### Search across crystals that contain indium for a given minimum direct gap

The aim is to find, among 10 crystals that contain indium, one with a minimum direct gap of 0.698 eV within 0.100 eV. Candidates are calculated one by one using r2SCAN+D3(BJ) in the unnamed plane-wave code. Structural relaxation was carried out separately, using r2SCAN, before the properties were calculated. Each candidate's mean atomic mass has already been determined and is shown in the following table.

| candidate | mean atomic mass (u) |
|---|---|
| In3AsP2 (P3m1) | 80 |
| InAlN2 (Cm) | 42 |
| YSc2In2N5 (C2/m) | 48 |
| AlGaIn2Sb4 (Cm) | 102 |
| NbIn2SbO8 (Cm) | 48 |
| ScAl2InO6 (Cm) | 31 |
| GaIn5N6 (P31m) | 61 |
| Al3InO6 (R-3) | 29 |
| Ga2In4As3P3 (Cm) | 76 |
| Ga3In4AsP6 (Cm) | 66 |

In earlier results for crystals that contain indium, crystals whose mean atomic mass is higher mostly have a minimum direct gap that is smaller. This trend steers the search.

The calculation for AlGaIn2Sb4, the first candidate, yields a minimum direct gap of 0.375 eV. The last result is short of the target, so the search moves to In3AsP2, which has a lower mean atomic mass (80 u). It returns 0.611 eV. That matches the target within the tolerance, and the search stops.